### Search for the biaxial strain in the (0001) plane that gives GdScIn (P6_3/mmc) a target in-plane stress

The question is at which biaxial strain in the (0001) plane the in-plane stress of GdScIn (P6_3/mmc) reaches −1.645 GPa, within 0.200 GPa. Calculations with MACE-MPA-0 in MACE answer it. No runs can be made at settings other than -1.6, -0.8, +0.8 and +1.6 %.

The search starts at −0.8 %. The result is −1.110 GPa. The last result was too high. It follows from physics that more stretching needs more tensile stress. The search accordingly proceeds to −1.6 %. The run gives −2.321 GPa. The search ends without a match. The target, −1.645 GPa, falls between the results for −1.6 % and −0.8 %. These two settings are adjacent. Neither lies within the tolerance. The best result is −1.110 GPa, obtained with −0.8 %. Interpolating linearly gives about −1.15 %.